# Finding the pressure that gives K3NaS2O8 (P-3m1) a chosen volume per atom

Target: a volume per atom of 12.532 Å³ for K3NaS2O8 (P-3m1), within 0.100 Å³. The setting to vary is the pressure. All runs use PET-MAD-S 1.6 in UPET. Only 0, 2.5, 5, 7.5 and 10 GPa can be used. Other settings are not available for runs.

First run: at 0 GPa, the value is 14.421 Å³.

So far the result is too high. Since pressure lowers the volume per atom, the search moves to 2.5 GPa. That run gives 13.619 Å³.

The last two runs define a straight line. It meets the target near 5.9 GPa. The run is made at 5 GPa, the nearest setting, and gives 13.029 Å³.

A straight line through the last two runs reaches the target at about 7.1 GPa. The nearest available setting is 7.5 GPa. It gives 12.567 Å³.

Result at 7.5 GPa: 12.567 Å³. It meets the target. The search needed four runs.

The following table gathers every run from the text. Each appears in the order it was made.

| pressure (GPa) | volume per atom (Å³) |
|---|---|
| 0 | 14.421 |
| 2.5 | 13.619 |
| 5 | 13.029 |
| 7.5 | 12.567 |